Calculations with PBE in the unnamed plane-wave code seek the pressure at which the volume per atom of MgZnCd2S4 (Pmmm) equals 19.1 Å³, within 0.1 Å³. The possible settings are 0, 3, 6 and 9 GPa. Values between them were not calculated.

At 3 GPa, the first result is 18.5 Å³. So far the value was too low. The search moved to 0 GPa because pressure lowers the volume per atom. This run gave 19.2 Å³. The value is within the tolerance of the target, so the search stopped. Between the runs, an interpolation puts exactly 19.1 Å³ at about 0.43 GPa.